Search over share of La replaced by Y for a target band gap in LaAlO3 (cubic perovskite)

The following runs, performed with HSE06@PBE in GPAW 26.7.0, seek the share of La replaced by Y that brings the band gap of LaAlO3 (cubic perovskite) to 4.709 eV, with a tolerance of 0.020 eV. The structural parameters on which these values rest were obtained in an earlier relaxation with PBEsol. Calculations are available only at the following settings: 0, 25, 50, 75 and 100 %.

Starting at 50 %, the value obtained is 4.924 eV. The result lies above the target. To establish the direction of the trend, a second run is performed at 75 %, with the result 4.825 eV. The direction of the last step was correct, but its size was too small. Continuing in the same direction, the run at 100 % gives 4.719 eV. This lies within the tolerance around the target of 4.709 eV, and the search ends after three runs.